We sought the biaxial strain in the (0001) plane at which the minimum direct gap of GaIn3Se2S2 (P3m1) reaches 1.23 eV to within 0.03 eV, using r2SCAN+rVV10 calculations in VASP. Runs are available at -3, -2, -1 and 0 % and at no other settings.

At -2 %, the initial run gave a value of 1.44 eV.

With the value too high and only one run available, the direction was uncertain, so a second calculation was carried out at -1 %. It gave 1.24 eV. With this value inside the tolerance, the search was concluded.